### Screening crystals that contain bismuth for a target minimum direct gap

Among 9 crystals that contain bismuth, one with a minimum direct gap of 2.521 eV, within 0.070 eV, is sought. The minimum direct gap is obtained with revPBE in SIESTA, one candidate per run. All structures had previously been relaxed with PBEsol.

The mean atomic mass is already known for every candidate and is listed below.

```
candidate  structure  mean atomic mass (u)
AlBiO3        I4/mcm                  56.8
LuAl2BiO6     P4/mmm                  53.4
AlBiO3           R3c                  56.8
Al3BiO6           R3                  38.6
K2CuBiI6       Fm-3m                 111.2
K2AgBiI6       Fm-3m                 115.6
NaBiS2      I4_1/amd                  74.0
K2LiBiI6       Fm-3m                 105.6
TaNbBi2O8         Pm                  68.3
```

The candidates are crystals that contain bismuth. For such crystals that contain bismuth, earlier results link a higher mean atomic mass with a smaller minimum direct gap in most cases. The choice relies on this link.

The first candidate is NaBiS2, with a minimum direct gap of 0.941 eV. The value falls short of the target, so the search moves to a lower mean atomic mass. Al3BiO6, at 38.6 u, gives 2.807 eV. Since the value is above the target, a crystal with a higher mean atomic mass is chosen next. This is LuAl2BiO6 (53.4 u), which gives 2.901 eV. The value for LuAl2BiO6 went the wrong way, which shows that mean atomic mass does not fully determine the result. The search continues. To bring the value down, TaNbBi2O8 is calculated next, with a higher mean atomic mass of 68.3 u. It yields 2.556 eV. The result matches the target of 2.521 eV within the tolerance, so this crystal is the one sought.